At which share of Cl replaced by F does the lattice parameter a of YCl (single layer) come to 3.7111 Å, within 0.0080 Å? The question was answered with PBE calculations carried out in Quantum ESPRESSO 7.5. Runs are available at 0, 12.5, 50 and 75 % and at no other settings, which means the setting in question can only be one of these.

At 12.5 %, the first value obtained is 3.7361 Å. Being too high, this value calls for a second run to settle the direction, made at 75 % and giving 3.6269 Å. Because the target lies between the values found at 12.5 % and 75 %, the next setting is 50 %, where the result is 3.6971 Å. Although 3.7111 Å falls between the results of the adjacent settings 12.5 % and 50 %, neither lies within the tolerance, so the search ends without a match. The best available setting is 50 %, giving 3.6971 Å, and interpolating linearly between the two results gives about 37 %.